### Search among crystals of three elements for a target maximum zone-centre phonon frequency without LO shift

We search 12 crystals of three elements for a maximum zone-centre phonon frequency without LO shift of 200.57 cm⁻¹ within 20.00 cm⁻¹. The maximum zone-centre phonon frequency without LO shift of each candidate is calculated separately with SevenNet-l3i5 in SevenNet. The table below gives the volume per atom of each candidate. All values come from earlier calculations.

| candidate | volume per atom (Å³) |
|---|---|
| HfCoBi (half-Heusler) | 21.728 |
| MgHg3O4 (Cmmm) | 13.965 |
| MnSnO3 (R-3) | 12.571 |
| Mg3Zn2O5 (C2/m) | 9.864 |
| VCr2N3 (R32) | 8.267 |
| Ge3Sn4Pb (P3m1) | 31.786 |
| Pd3Rh5W (Imm2) | 14.824 |
| Al7Co4Rh3 (P3m1) | 13.889 |
| TiVGe4 (F222) | 15.519 |
| BeGeAs2 (R3m) | 20.399 |
| V4AlTe8 (F-43m) | 26.651 |
| MoSiC2 (P6_3mc) | 11.537 |

For crystals of three elements, earlier results link the volume per atom to the maximum zone-centre phonon frequency without LO shift. Those with a larger volume per atom mostly have a lower maximum zone-centre phonon frequency without LO shift. The search makes use of this trend.

Candidate 1 is MgHg3O4. Its maximum zone-centre phonon frequency without LO shift is 400.27 cm⁻¹. The value lies above the target. The next choice is BeGeAs2, with a larger volume per atom of 20.399 Å³. It gives 516.83 cm⁻¹. Against expectation, the result for BeGeAs2 is further from the target. The volume per atom gives only a rough guide. Since the value is too high, Ge3Sn4Pb is taken next for its larger volume per atom of 31.786 Å³. The result is 204.89 cm⁻¹. This crystal is the one that was sought. Its value matches the target of 200.57 cm⁻¹ within the tolerance.